### Finding the strain along [001] under uniaxial stress that gives HfTa3 (Cmmm) a chosen uniaxial stress

The uniaxial stress of HfTa3 (Cmmm) is to be brought to 2.82 GPa, within 0.50 GPa, by choosing the strain along [001] under uniaxial stress. PBEsol calculations in VASP are used. Calculations are available only at -3, -1.5, +1.5 and +3 %.

The first run is made at +3 %. The result is 5.16 GPa.

So far the value was too high. The search moved to −1.5 % because more stretching needs more tensile stress. This run gave −2.22 GPa.

By a linear estimate, the target lies at about +1.6 %. The run is made at +1.5 %, the nearest possible setting. It yields 2.59 GPa.

This is within the tolerance, and the search ended.

The following table summarizes the runs. Their order is the order in which they were made.

| strain (%) | uniaxial stress (GPa) |
|---|---|
| 3 | 5.16 |
| −1.5 | −2.22 |
| 1.5 | 2.59 |